Search over 14 crystals that contain tantalum for a formation energy of -2.93 eV/atom, within 0.10 eV/atom. One MACE-MPA-0 calculation per candidate, run in MACE 0.3.16.

Earlier calculations give the mean nearest-neighbour distance of each candidate:

```
candidate           mean nearest-neighbour distance (Å)
Ta2CoMo (Heusler)                                 2.723
LuScTa2O8 (C2)                                    1.961
TiTa2NbV2C4 (Pm)                                  2.121
TaPb2BiO6 (I4/m)                                  2.168
TaGe (zinc blende)                                2.505
RbLiTaNbO6 (R3m)                                  2.014
TaWMo2 (P2/m)                                     2.755
TaWSi4 (P4/mmm)                                   2.630
ScTaO4 (C2/m)                                     1.953
Sr2CaTa3O9 (Cmmm)                                 2.186
TaMo2N3 (P-62m)                                   2.197
Ta3Nb3C4N2 (Pm)                                   2.135
KTaAlBiO6 (P4mm)                                  2.081
TaNb7C8 (P2/m)                                    2.241
```

In earlier results for crystals that contain tantalum, mean nearest-neighbour distance and formation energy mostly rise together: a larger mean nearest-neighbour distance goes with a higher formation energy. The next candidate is chosen on that basis. First candidate: Ta2CoMo, formation energy -0.16 eV/atom. Too high. Sr2CaTa3O9, whose mean nearest-neighbour distance is 2.186 Å, is smaller in mean nearest-neighbour distance and gives -2.98 eV/atom. This crystal is the one that was looked for, and the search ends.